For Al4InSb5 (R3m), the volume per atom should come to 29.73 Å³, within 0.08 Å³, and the task is to find the pressure that does this. Calculations are made with PBEsol in VASP. The setup allows runs at 0, 1, 2 and 3 GPa, with no settings in between or beyond these.

First run: at 2 GPa, the value is 29.27 Å³. The value so far is too low. Since pressure lowers the volume per atom, the next run moves to 1 GPa, which gives 29.78 Å³. That is close enough to the target of 29.73 Å³, and the search stops after two runs.